## Ge (diamond): elastic constant C12 as controlled by pressure

The question addressed here is what pressure gives Ge (diamond) an elastic constant C12 of 44 GPa, to within 1 GPa. Each step is a calculation with PBEsol, carried out in Quantum ESPRESSO. The available settings are limited to 0, 1, 2 and 4 GPa.

Starting at 4 GPa, the value obtained is 62 GPa. The first run used a setting at one end of the available range, and its value was too high. Only settings on one side therefore remain, and the next is 2 GPa, which gives 53 GPa. Drawing a straight line through the last two results puts the target near 0.0 GPa. At 0 GPa, the nearest setting available, the value is 44 GPa. The result falls within the tolerance, which completes the search.